**Search among sheets that contain chromium for a given ionisation energy**

Calculations with PBE in VASP, one candidate at a time, look for an ionisation energy of 6.3 eV within 0.1 eV among 11 sheets that contain chromium. Each candidate's band gap is already known from earlier calculations:

```
candidate   band gap (eV)
CrFeBr6             0.539
CrI3                1.296
CrS2                0.939
CrGaBr6             1.688
Cr2SiGeSe6          0.924
CrBr3               1.542
CrIO                0.231
CrMoGe2Se6          0.163
CrI2Cl              1.240
CrBrO               0.552
CrAlBr6             1.735
```

For sheets that contain chromium, earlier results link a larger band gap mostly to a higher ionisation energy. The choice of candidates follows this.

The first candidate, CrMoGe2Se6, gives 5.2 eV. Since the target is undershot, the next candidate is CrI3, whose band gap is larger at 1.296 eV, and it returns 5.8 eV. Below the target, so a larger band gap is tried next. CrAlBr6, at 1.735 eV, gives 6.5 eV. By a straight line through the last two results, the target lies near a band gap of 1.610 eV. CrBr3, at 1.542 eV, comes nearest and gives 6.3 eV. This crystal is the one looked for, and the search ends here.